The target is a mean nearest-neighbour distance of 2.247 Å for NbC (rock salt), within 0.001 Å. The corresponding biaxial strain in the (001) plane is located by a sequence of optB88-vdW calculations in CP2K 2026.2. Calculations can be carried out only at 0, +0.8, +1.6 and +2.4 %.

The initial run is made at 0 % and yields 2.254 Å. The search began at an extreme of the available settings. The value obtained there was too high, which leaves only settings on one side. Of these, +1.6 % is taken next and gives 2.241 Å. A straight line through the last two runs reaches the target at about +0.86 %. The nearest available setting, +0.8 %, gives 2.247 Å. This value meets the target of 2.247 Å within the tolerance, and no further run is needed.